Goal: among 13 crystals of three elements, one with a shear modulus of 69 GPa, within 5 GPa. I run MACE-MPA-0 in MACE 0.3.16 on the candidates one after the other.

Listing the volume per atom of each candidate, taken from calculations done before:

\begin{tabular}{lrr}
\hline
candidate & structure & volume per atom (Å³) \\
\hline
ZrVN2 & P-6m2 & 10.4 \\
TiNiSi2 & P4/mmm & 12.5 \\
GeSn6C & Pm & 28.8 \\
In8AgAu & C222 & 25.8 \\
HfMoP2 & P-3m1 & 15.7 \\
Zr2HfN3 & P2/m & 12.0 \\
Si2Ge3Sn & Imm2 & 23.8 \\
Y2Sc3N5 & I4/mmm & 13.0 \\
In3Cu4Sn & Pmm2 & 18.3 \\
CoNiB2 & P4/mmm & 7.7 \\
Mg3CdO4 & C2/m & 10.7 \\
TaPt7Si8 & Pm & 15.4 \\
In3SbP2 & I-4m2 & 29.6 \\
\hline
\end{tabular}

For crystals of three elements, earlier results suggest that when the volume per atom is larger, the shear modulus is mostly lower. That guides my next pick.

1. The first candidate is Mg3CdO4, and its shear modulus comes out as 80 GPa.
2. Above target. Next candidate: TiNiSi2, volume per atom 12.5 Å³, which is larger. It gives 65 GPa.

That matches 69 GPa within tolerance, so I have my crystal.